Target: a strain normal to the plane of -3.472 % for BiSbTe2Se (C2/m), within 0.300 %. The setting to vary is the biaxial strain in the (100) plane. All runs use PET-MAD-S 1.6+D3(BJ) in UPET 0.3.1. Settings are fixed in advance. They are -3, -1.5, +1.5 and +3 %, and runs are possible at these only.

The opening run uses -3 %. It yields 3.324 %. The value so far is too high. It is known that a crystal that is stretched in a plane usually gets thinner across it. The next setting is therefore -1.5 %. It gives 1.595 %.

A linear estimate from the last two runs points to about +2.9 %. The closest setting that can be used is +3 %. The result there is -3.481 %. This lies within the tolerance. The search took three runs.